## Searching among crystals of space group P-6m2 for a chosen density

The task is to pick, from 11 crystals of space group P-6m2, a crystal with a density of 3.141 g/cm³ within 0.200 g/cm³. We calculate the density with PBE+D3(BJ) in VASP 6.6.1, one candidate at a time. We already know the mean atomic mass of every candidate, as the table below shows.

| candidate | mean atomic mass (u) |
|---|---|
| LuIn2Bi2As | 149.58 |
| VWMo2Se8 | 88.20 |
| NbBiSe4 | 102.96 |
| AlGaB2N4 | 21.79 |
| GaHgTe2 | 131.38 |
| BiSbS4 | 76.50 |
| NbBiAs2Cl2 | 87.11 |
| HgSnN2 | 86.83 |
| SnC7 | 25.35 |
| CaScH2N | 20.21 |
| CrWAs2Cl2 | 76.10 |

The choice is guided by a trend seen in earlier results for crystals of space group P-6m2: a higher mean atomic mass mostly comes with a higher density.

The search opens with HgSnN2, whose density is 8.095 g/cm³.

Since the result is too high, we move to AlGaB2N4, whose mean atomic mass of 21.79 u is lower. Its result is 3.184 g/cm³.

The result agrees with 3.141 g/cm³ within the tolerance, so this is the crystal that was sought.